Memo: elastic constant C33 requirement and candidate selection among crystals of space group I-4m2

To find which of 14 crystals of space group I-4m2 reaches an elastic constant C33 of 115 GPa (within 10 GPa), candidates were run one by one with PET-MAD-S 1.6 in UPET.

Known values of the mean nearest-neighbour distance, from earlier calculations, are as follows.

```
candidate,mean nearest-neighbour distance (Å)
Al2Ga2B3As7,2.25
Si3GeSn2,2.52
Zr2Hf2CN2,2.25
Si3GeC2,1.99
Sn4Pb,2.87
AlIn4As3P2,2.54
Al2GaSb2As,2.58
In3Sb2P,2.71
Ga2CuSbS2,2.39
In5As4P,2.62
TaWO4,1.99
AlGa2Sb3,2.66
Si4Ge5Sn,2.43
VWO4,1.94
```

As earlier results for crystals of space group I-4m2 show, a larger mean nearest-neighbour distance usually means a lower elastic constant C33. Candidates are chosen with this in mind.

Starting with In5As4P gives an elastic constant C33 of 78 GPa.

That is too low, so a crystal with a smaller mean nearest-neighbour distance is next: Si3GeSn2, with a mean nearest-neighbour distance of 2.52 Å. It gives 98 GPa.

A straight line through the last two results puts the target at a mean nearest-neighbour distance of about 2.44 Å. Of the remaining candidates, Si4Ge5Sn comes nearest (2.43 Å), and it gives 113 GPa.

Si4Ge5Sn meets the target with 113 GPa, after three runs.